The aim is to find, among 11 crystals that contain cadmium, one whose Debye temperature is 230.2 K to within 3.0 K. Each candidate is calculated in turn with PET-OMat-S+D3(BJ), using UPET.

We already have the mean atomic mass for all candidates, as listed below.

| candidate | structure | mean atomic mass (u) |
|---|---|---|
| AlGa3Cd2Se8 | C2 | 78.1 |
| CdCu2SiTe4 | Aem2 | 97.2 |
| Cd4TeS3 | P-4m2 | 84.2 |
| CdCu2SiTe4 | Ama2 | 97.2 |
| CdHg4Te5 | I-4m2 | 155.3 |
| CdHg5S6 | P31m | 109.0 |
| Cd4TeSe2S | P-42m | 95.9 |
| Cd2TeS | P-4m2 | 96.1 |
| Cd4HgTe2Se3 | Cm | 114.2 |
| V2Cd2O7 | Fd-3m | 39.9 |
| BeCd5SeS5 | Cm | 67.5 |

Earlier results for crystals that contain cadmium show that those with a higher mean atomic mass mostly have a lower Debye temperature, which helps choose where to look next. The first candidate is Cd4TeS3, and its Debye temperature comes out as 182.7 K. Below the target. AlGa3Cd2Se8 has a lower mean atomic mass, 78.1 u, and gives 225.5 K. Too low a value calls for a lower mean atomic mass. The candidate BeCd5SeS5, with 67.5 u, is calculated next and gives 230.4 K. That matches the target of 230.2 K, and the search ends after three runs.